**Target formation energy within crystals that contain sulfur**

The target is a formation energy of -0.5767 eV/atom, within 0.0500 eV/atom. The candidates are 14 crystals that contain sulfur. One candidate at a time is calculated with LDA in VASP. The table below lists one value per candidate. That value is the volume per atom, taken from earlier calculations.

```
candidate    structure  volume per atom (Å³)
Mg2SO            I-42d                16.716
Hg7Te5S2            Cm                30.817
SiSn3S8           R-3m                21.252
Zn5CdS6           P3m1                19.494
Al2CdS4         spinel                18.841
La2ScFeS6       P4/mmm                19.766
TiSnTe2S2           Pm                24.823
CuAsS             Pnma                18.449
AlTlCu2SeS3         P1                20.075
ZnHg3Se2S2        P3m1                24.815
WS2                R3m                17.184
ScCdS2Cl          P2/m                21.215
MgZn5S6           P3m1                19.198
Cd2HgSeS2           Cm                25.356
```

For crystals that contain sulfur, the volume per atom and the formation energy tend to rise together. A larger volume per atom usually means a higher formation energy. The search uses this pattern.

Candidate one is Cd2HgSeS2. The calculated value is -0.4879 eV/atom. The target is lower. Hence ZnHg3Se2S2 is tried, whose volume per atom is smaller at 24.815 Å³. Its value is -0.3081 eV/atom. The calculation for ZnHg3Se2S2 did not bring the target closer. Clearly the volume per atom does not decide alone. The search continues. We need a lower value and turn to SiSn3S8, with a smaller volume per atom of 21.252 Å³. It returns -0.5422 eV/atom. This crystal meets the target of -0.5767 eV/atom. The search ends here.